Search among sheets that contain sulfur for a wanted electron affinity

Among 11 sheets that contain sulfur, we looked for a crystal with an electron affinity of 4.86 eV, within 0.10 eV. Each candidate was calculated separately with HSE06 in VASP 6.6.1. Before these calculations, the structures were relaxed with PBE+D3(BJ).

The band gap of each candidate was already known from earlier calculations and is listed below.

| candidate | form | band gap (eV) |
|---|---|---|
| SiS2 | 3 layers | 4.184 |
| WS3 | 2 layers | 1.628 |
| Sb4Se3S3 | 2 layers | 0.669 |
| GaS | single layer | 3.362 |
| Hf3TiS8 | 3 layers | 1.402 |
| Hf3SeS5 | single layer | 1.875 |
| HfSnS4 | single layer | 1.159 |
| GaInSeS | single layer | 2.278 |
| HfS2 | 5 layers | 1.794 |
| ZrSnS4 | 4 layers | 0.810 |
| WMo2S6 | single layer | 2.212 |

For sheets that contain sulfur, earlier results had shown that the band gap and the electron affinity mostly moved in opposite directions, with a larger band gap giving a smaller electron affinity. We relied on this when choosing.

The first candidate was GaS, whose electron affinity came out at 3.50 eV.

With the result too low, we chose Hf3SeS5, whose band gap of 1.875 eV was smaller. Its calculation gave 4.86 eV.

This crystal met the requirement, and no further candidates were checked.